This part of the data set asks at which pressure the density of Na3LiZn2S4 (Imm2) reaches 3.854 g/cm³, within 0.050 g/cm³. The answer comes from calculations with PBEsol in GPAW 26.7.0. Calculations exist at 0, 5, 10 and 20 GPa. Settings in between were not run.

At 0 GPa, the first calculation gives 2.864 g/cm³. The current value is too low, and pressure raises the density. The search therefore moves to 10 GPa, which gives 3.453 g/cm³. Drawing a straight line through the last two results puts the target near 16.8 GPa. The closest setting that can be used is 20 GPa, and it gives 3.836 g/cm³. The result is within the tolerance, so the search stops here.